This brief looks for the biaxial strain in the (001) plane at which YTiGe (P4/nmm) has a volume per atom of 20.007 Å³, to within 0.070 Å³. The calculations use PBEsol and are run with GPAW. For reference, the available settings are -2.4, -1.2, 0, +1.2 and +2.4 %, and no others.

The first run, at 0 %, gives 20.337 Å³. The value so far is too high. Since stretching a crystal usually gives it more volume, the next run moves to -1.2 %, which gives 20.014 Å³. With this, the target of 20.007 Å³ is reached within the tolerance, and no further runs are needed.